# Setting the band gap of SrTiO3 (cubic perovskite) by varying the biaxial strain in the (001) plane

At which biaxial strain in the (001) plane does the band gap of SrTiO3 (cubic perovskite) reach 2.50 eV, within 0.01 eV? Runs with TASK in GPAW answer this. The crystal structures were relaxed beforehand with PBE. The available settings are 0, +0.8, +1.6 and +2.4 %. No other setting can be run.

The search begins at 0 %, with a result of 2.61 eV. The opening run, at the extreme setting, gave a value above the target. That leaves settings on a single side, and +1.6 % came next, with a result of 2.53 eV. Drawing a straight line through the last two results puts the target near +2.20 %. The run at +2.4 %, the nearest setting, gives 2.49 eV. This is within the tolerance. The search is complete after three runs.